This search looks for a crystal among 8 films with (10-10) faces whose ionisation energy comes to 5.56 eV, to within 0.04 eV. Each is calculated in turn with rSCAN in GPAW. Structures were relaxed beforehand with PBEsol. Earlier calculations supply band gap for all candidates, listed below.

| candidate | crystal structure | film | band gap (eV) |
|---|---|---|---|
| AlP(10-10) | wurtzite | 16.7 Å | 2.13 |
| Ge(10-10) | P6_3/mmc | 10.4 Å, H-capped | 0.93 |
| BP(10-10) | wurtzite | 16.5 Å | 0.58 |
| Sc2GaInO6(10-10) | P-3m1 | 5.8 Å | 1.82 |
| GaP(10-10) | – | 10 Å, P at the surface | 1.67 |
| GaInCu2O4(10-10) | P-3m1 | 13.6 Å | 0.61 |
| LiGaS2(10-10) | P-3m1 | 18.3 Å | 1.70 |
| GaAs(10-10) | wurtzite | 13.8 Å | 1.22 |

Among films with (10-10) faces, earlier results link a larger band gap to a higher ionisation energy in most cases. The search uses this to pick the next candidate. Starting point Ge(10-10), result 4.51 eV. Result too low. Next candidate Sc2GaInO6(10-10), band gap 1.82 eV, larger than before. Result 6.21 eV. The result is above target, so GaAs(10-10), with a smaller band gap of 1.22 eV, is next. It gives 5.19 eV. The result is below target, so GaP(10-10), with a larger band gap of 1.67 eV, is next. It gives 5.55 eV. This crystal is the one the search was looking for.